At which strain along [100] under uniaxial stress does the volume per atom of Ba2ZrSnO6 (P4/mmm) come to 14.469 Å³, within 0.006 Å³? Calculations with rigid-ion Morse in LAMMPS 22 Jul 2025 answer this. At present, the runs are limited to -0.5, 0, +0.5 and +1 %.

A first calculation at 0 % yields 14.428 Å³. So far the result is too low, and stretching a crystal usually gives it more volume. This points to +1 % as the next setting. It gives 14.510 Å³. A linear estimate from the previous two runs gives about +0.50 %. Next comes +0.5 %, the nearest available setting, with 14.469 Å³. That result is close enough to 14.469 Å³, and the search stops after three runs.